The task is to pick, from 14 films that contain sulfur, a crystal whose ionisation energy is 6.16 eV, give or take 0.07 eV. Each candidate is calculated in turn with PBE, using GPAW.

Earlier calculations give us the mean nearest-neighbour distance of every candidate. These values are collected in the following table.

```
candidate           crystal structure                    film  mean nearest-neighbour distance (Å)
PbS(110)                    rock salt                   4.2 Å                               2.7267
NaYS2(11-20)                     R-3m                   8.0 Å                               2.6649
SnPb2TeS2(11-20)                 P3m1                   8.7 Å                               2.7558
Cd4SeS3(010)                       Cm                  10.6 Å                               2.5325
Zn3TeSeS(11-20)                  P3m1                   8.2 Å                               2.4015
Li5Ga5Te8S2(11-20)                  –  11 Å, S at the surface                               2.4807
MgZn2CdS4(11-20)                 P3m1                   4.0 Å                               2.3098
CdS(11-20)                   wurtzite                   6.3 Å                               2.4983
Sn2PbS3(10-10)                  P-3m1                  10.8 Å                               2.6977
Pb6SeS5(100)                     C2/m                  19.2 Å                               2.8711
Pb5Se2S3(010)                    Immm                   6.1 Å                               2.7444
HfTiS4(010)                        Pc                  12.4 Å                               2.3996
Pb5SeS4(010)                     C2/m                   8.6 Å                               2.7629
Cs2Rb2Se3S3(010)                   Cm                   8.0 Å                               2.7102
```

Among films that contain sulfur, a larger mean nearest-neighbour distance mostly goes together with a lower ionisation energy, as earlier results show. This gives us a useful hint for choosing the next candidate.

To begin, we calculate Zn3TeSeS(11-20) and obtain an ionisation energy of 5.55 eV.

Since the value is too low, a crystal with a smaller mean nearest-neighbour distance is chosen next. This is MgZn2CdS4(11-20), with 2.3098 Å, and it gives 6.31 eV.

To bring the value down, a crystal with a larger mean nearest-neighbour distance is needed. HfTiS4(010), with a mean nearest-neighbour distance of 2.3996 Å, gives 6.19 eV.

This lies close enough to 6.16 eV, so the search ends with this crystal after three runs.